Finding the biaxial strain in the (0001) plane that gives GaN (wurtzite) a set density

We want the biaxial strain in the (0001) plane at which the density of GaN (wurtzite) reaches 6.191 g/cm³, within 0.010 g/cm³. PBEsol calculations in ABINIT 10.8.3 answer this. We can run the calculation only at -2.25, -1.5, -0.75 and 0 %.

The first run, at -2.25 %, gives 6.303 g/cm³. Our current result is too high. Because stretching a crystal usually lowers its density, we choose -1.5 % next. That run gives 6.230 g/cm³. Fit a straight line to the last two points. It predicts the target at about -1.10 %. At -0.75 %, the nearest setting, we obtain 6.158 g/cm³. The search ends without a match. Results for -1.5 % and -0.75 % bracket the target of 6.191 g/cm³, but both miss the tolerance. We report -0.75 % as the closest, at 6.158 g/cm³. Linear interpolation puts the target near -1.09 %.

The table below gives the runs in the sequence they were made.

| strain (%) | density (g/cm³) |
|---|---|
| -2.25 | 6.303 |
| -1.5 | 6.230 |
| -0.75 | 6.158 |